Calculations with r2SCAN in the unnamed plane-wave code, one candidate at a time, are used to find which of 12 crystals with the fluorite structure has an elastic constant C11 of 62 GPa, within 7 GPa. Before the search, we gather the formation energy of each candidate from earlier calculations into a table.

\begin{tabular}{lr}
\hline
candidate & formation energy (eV/atom) \\
\hline
NiGe2 & -0.1132 \\
LiGa2 & 0.0147 \\
PtSn2 & -0.4405 \\
CdF2 & -2.4945 \\
ZrO2 & -3.6912 \\
NiSi2 & -0.3515 \\
AgSn2 & 0.1310 \\
ZnIn2 & -0.0060 \\
ZrS2 & -1.5312 \\
LaH2 & -0.7389 \\
SiGe2 & 0.5559 \\
IrSn2 & -0.2973 \\
\hline
\end{tabular}

We can be guided by a trend seen before in crystals with the fluorite structure: those with a higher formation energy mostly have a lower elastic constant C11.

The first candidate is PtSn2, and its elastic constant C11 comes out as 151 GPa.

The result is above the target. The next candidate should have a higher formation energy, so we take SiGe2 (0.5559 eV/atom) and obtain 62 GPa.

The result fits the target of 62 GPa, so this is the crystal we wanted. In all, the search took two runs.